**Search among crystals that contain magnesium for a target formation energy**

Which of 13 crystals that contain magnesium has a formation energy of -1.56 eV/atom, within 0.03 eV/atom? The formation energy is calculated one candidate at a time with r2SCAN in VASP 6.6.1.

The mean nearest-neighbour distance of each candidate is known from earlier calculations:

```json
[
  {"candidate": "Mg6Se5S", "structure": "Cm", "mean nearest-neighbour distance (Å)": 2.5212},
  {"candidate": "Mg2SeS", "structure": "P3m1", "mean nearest-neighbour distance (Å)": 2.4797},
  {"candidate": "Mg6Zn2Te7Se", "structure": "Imm2", "mean nearest-neighbour distance (Å)": 2.6811},
  {"candidate": "MgZnSe2", "structure": "Cm", "mean nearest-neighbour distance (Å)": 2.4849},
  {"candidate": "Mg2ZnCdSe4", "structure": "P4/mmm", "mean nearest-neighbour distance (Å)": 2.7511},
  {"candidate": "Mg3TeSe2", "structure": "P6_3mc", "mean nearest-neighbour distance (Å)": 2.6061},
  {"candidate": "Mg6CdTe4Se3", "structure": "R3m", "mean nearest-neighbour distance (Å)": 2.6728},
  {"candidate": "Mg2ZnCdS4", "structure": "C2/m", "mean nearest-neighbour distance (Å)": 2.5897},
  {"candidate": "Mg4Te2SeS", "structure": "P-42m", "mean nearest-neighbour distance (Å)": 2.5798},
  {"candidate": "RbMg2AsSe", "structure": "I-4m2", "mean nearest-neighbour distance (Å)": 2.6722},
  {"candidate": "MgPbTeSe", "structure": "P3m1", "mean nearest-neighbour distance (Å)": 2.7231},
  {"candidate": "Mg2ZnCd2Te5", "structure": "R3m", "mean nearest-neighbour distance (Å)": 2.7596},
  {"candidate": "Mg2SiGeO6", "structure": "Cc", "mean nearest-neighbour distance (Å)": 1.7398}
]
```

In earlier results for crystals that contain magnesium, mean nearest-neighbour distance and formation energy mostly rise together. We pick candidates with this in mind.

RbMg2AsSe is calculated first. The formation energy is -0.91 eV/atom.

This is too high. A crystal with a smaller mean nearest-neighbour distance is next: Mg2SeS, with 2.4797 Å. It gives -1.55 eV/atom.

This is the crystal sought. The search ends after two runs.